For W (bcc), we search for the biaxial strain in the (111) plane that gives a Fermi velocity of 8.42 ×10⁵ m/s within 0.02 ×10⁵ m/s, using PBEsol in the unnamed plane-wave code. For this question, the data set offers runs at -2, -1, 0, +1 and +2 % and nowhere else.

We start at 0 % and obtain 8.20 ×10⁵ m/s.

Since the value is too low and one run gives no direction, the next run goes to -2 %. It returns 8.42 ×10⁵ m/s. The result is close enough to the target, and no further run is needed.